To determine at which share of Au replaced by Cu the lattice parameter a of AuSn (NiAs type) comes to 4.2863 Å (within 0.0030 Å), we performed a series of LDA calculations with VASP 6.6.1. Runs can be carried out only at 0, 6.25, 12.5 and 25 %, with no intermediate settings.

The first run, at 0 %, gives 4.2988 Å.

With the first run placed at one end of the range of settings and its result too high, all remaining candidates lie on a single side. Among them, 6.25 % comes next, and it gives 4.2870 Å. Since this is within the tolerance, the search is complete after two runs.